**Screening crystals of space group P6/mmm for a given density**

Among 11 crystals of space group P6/mmm, the search looks for a density of 6.08 g/cm³, allowing 0.20 g/cm³. Each candidate is calculated separately with PBE in the unnamed plane-wave code. Known beforehand for all candidates is the mean atomic mass, given here:

| candidate | mean atomic mass (u) |
|---|---|
| Al3C | 23 |
| LuY3O2 | 79 |
| Nb2SnSe | 96 |
| Mg2As | 41 |
| MgCd2Se3 | 81 |
| KSi2Sb3 | 77 |
| Rb5Na2S | 63 |
| Zr4B | 75 |
| Li2YAl3 | 31 |
| Cd2BiO2 | 93 |
| WS2 | 83 |

The choice of the next candidate follows a trend from earlier results for crystals of space group P6/mmm: where the mean atomic mass is higher, the density is mostly higher as well.

Run 1: WS2, with a density of 8.47 g/cm³. The value is too high. The candidate Rb5Na2S has a lower mean atomic mass, 63 u, and its result is 2.00 g/cm³. This is too low, so the next candidate has a higher mean atomic mass: MgCd2Se3, with 81 u. It gives 5.99 g/cm³. The search ends with this crystal.